For Ba2SrPbO (P4/mmm), the biaxial strain in the (001) plane is sought at which the mean nearest-neighbour distance amounts to 2.9285 Å, with a tolerance of 0.0005 Å. Calculations with PBE in VASP 6.6.1 serve to find it. The settings open to calculation are restricted to 0, +1.2, +2.4 and +3.6 %.

The starting point is 0 %, for which 2.9274 Å is found.

Because the current result is too low and stretching a crystal usually moves its atoms apart, the search proceeds to +1.2 %. The value found there is 2.9286 Å.

The tolerance is thereby met, and no further runs are needed.

By interpolation between the calculated points, exactly 2.9285 Å would be obtained at about +1.10 %.